Using rigid-ion Morse in LAMMPS 22 Jul 2025, I look for the pressure at which the density of Al2O3 (R-3c) equals 4.20 g/cm³, within 0.01 g/cm³. Runs are available at 0, 5, 10, 15 and 20 GPa and at no other setting.

At 0 GPa, the first result is 4.06 g/cm³. The current result is too low. I use the fact that pressure raises the density to choose the side, and run 10 GPa. The result is 4.20 g/cm³. This is within the tolerance of the target, so I stop here after two runs.